## Mean nearest-neighbour distance among crystals of space group C2/m

Target: a mean nearest-neighbour distance of 2.59 Å, within 0.05 Å. Candidates: 10 crystals of space group C2/m. Method: HSE06+D3 in VASP 6.6.1, one calculation at a time.

Candidates and their known mean atomic mass:

| candidate | mean atomic mass (u) |
|---|---|
| H4C9N2O | 10 |
| Sb2Te2Se | 116 |
| InSbS | 90 |
| WSeS | 98 |
| CuAgC4N6 | 25 |
| ZrTiS4 | 45 |
| AlSbCl6 | 45 |
| BiS2 | 91 |
| HfTiS4 | 59 |
| ZrHf4S10 | 75 |

The choice rests on earlier results for crystals of space group C2/m. In these, the mean atomic mass and the mean nearest-neighbour distance mostly rise together.

First candidate: AlSbCl6, giving 2.21 Å.

The last result is too low. So a crystal with a higher mean atomic mass is next: ZrHf4S10, with 75 u. It gives 2.53 Å.

By a linear estimate the target lies at a mean atomic mass near 81 u. Among those left, InSbS is closest (90 u). Its result: 2.62 Å.

The tolerance is met, so this is the crystal we wanted.